We have been determining, by calculation with PBE in VASP 6.6.1, which biaxial strain in the (001) plane gives PrYAl4 (F-43m) a density of 4.61 g/cm³ to within 0.01 g/cm³. Our runs are restricted to -2, -1, 0, +1 and +2 %, which means any answer must come from among these points.

Our starting point was 0 %, where the calculation gave 4.47 g/cm³.

The value obtained so far was too low, and since stretching a crystal usually lowers its density, the search moved to −1 %, which gave 4.54 g/cm³.

A straight line through the last two runs reaches the target at about −2.0 %. The nearest available setting is −2 %, and the run there gave 4.61 g/cm³.

The result matches the target of 4.61 g/cm³ within the tolerance, and with three runs made the search was finished.